# Target effective hole mass of As4Se4I2BrCl (single layer): search over strain along a shortest lattice vector under uniaxial stress

Runs with PBEsol in VASP 6.6.1 determine at which strain along a shortest lattice vector under uniaxial stress the effective hole mass of As4Se4I2BrCl (single layer) comes to 1.072 mₑ, within 0.008 mₑ. Calculations can be run at 0, +0.75, +1.5 and +2.25 % only.

At 0 % the result is 0.968 mₑ. Run one, at the limit of the range, gave too low a value, which leaves the settings on one side. Of these, +0.75 % is next and yields 1.006 mₑ. A straight line through the last two runs reaches the target at about +2.05 %. The nearest available setting, +2.25 %, gives 1.134 mₑ. A linear estimate through the last two results gives about +1.52 %. Nearest available is +1.5 %: 1.072 mₑ. This meets the target within the tolerance. The search ends after four runs.